# Which of the crystals that contain oxygen has the wanted band gap

Search among 11 crystals that contain oxygen for a band gap of 1.839 eV, tolerance 0.090 eV. Each candidate run separately with optB88-vdW in Quantum ESPRESSO 7.5. Note on geometry. Relaxed earlier with PBEsol, a different method.

Mean atomic mass is already known for every candidate. Listed below.

```
candidate  structure  mean atomic mass (u)
Mg4ZnO5         I4/m                    24
TaNbO5        Pmn2_1                    51
TaAgO3          R-3c                    67
Ba2ZnMoO6      Fm-3m                    53
BaHfGa2O6      I-42m                    55
NaTaO3           R3c                    50
LaCO            C2/m                    56
Sc3GaO6           R3                    30
Y3ScO6            R3                    41
ZnWO4           P2/c                    52
GeO2        P6_3/mmc                    35
```

For crystals that contain oxygen, a higher mean atomic mass mostly goes with a smaller band gap. That is from earlier results. We use it to pick the next candidate.

First candidate: Sc3GaO6. Band gap: 4.370 eV.

Too high. Next comes TaAgO3, whose mean atomic mass is higher at 67 u. Its result is 1.877 eV.

So this crystal meets the target of 1.839 eV. Search finished after two runs.